**Searching among crystals of space group Imm2 for a prescribed band gap**

This section follows a search among 17 crystals of space group Imm2 for a band gap of 0.406 eV, within 0.070 eV, in which the candidates are calculated one at a time with r2SCAN in GPAW. The crystal structures used here had been relaxed beforehand with PBEsol.

The table below lists the mean atomic mass, already known, for each of the candidates.

| candidate | mean atomic mass (u) |
|---|---|
| TaNbAsP | 94.9 |
| Al3SbAs2 | 58.8 |
| Al3AsP2 | 36.3 |
| AlIn2SbAs2 | 88.0 |
| Ga2B3P5 | 32.7 |
| Ge5Sn | 80.3 |
| Ga3SbAs2 | 80.1 |
| SiGe3Sn2 | 80.6 |
| In3SbAs2 | 102.7 |
| GaIn2SbAs2 | 95.2 |
| MnZnCdSe3 | 78.3 |
| Ga3As2P | 65.0 |
| Ba2Si3Ge | 71.9 |
| Zn5TeSeS3 | 63.0 |
| GaIn2As2P | 80.0 |
| BaTi2PbO6 | 53.6 |
| Nb2AsP | 72.9 |

Earlier results for crystals of space group Imm2 show that those with a higher mean atomic mass mostly have a smaller band gap. This guides the choice among the candidates.

Taking Ga3SbAs2 as the first candidate, we obtain a band gap of 0.590 eV.

As the last result is too high, we move to AlIn2SbAs2, whose mean atomic mass is higher at 88.0 u, and obtain 0.452 eV.

This is the crystal that was sought, and the search ends here.